Runs with PBE+D3(BJ) in VASP 6.6.1 are used to find the pressure that brings the mean nearest-neighbour distance of B2PN (Cmm2) to 1.5579 Å, within 0.0006 Å. The choice is limited to 0, 1.5, 3, 4.5 and 6 GPa, since runs are possible only there.

The search starts at 0 GPa, which gives 1.5591 Å.

The value so far is too high. Since pressure usually brings the atoms closer together, the next setting is 3 GPa, which gives 1.5533 Å.

With the target bracketed by 0 GPa and 3 GPa, the next run, at 1.5 GPa, gives 1.5561 Å.

The neighbouring settings 0 GPa and 1.5 GPa bracket the target of 1.5579 Å, but neither result lies within the tolerance. The closest is 0 GPa, with 1.5591 Å. A straight line between the two results reaches the target at about 0.6 GPa.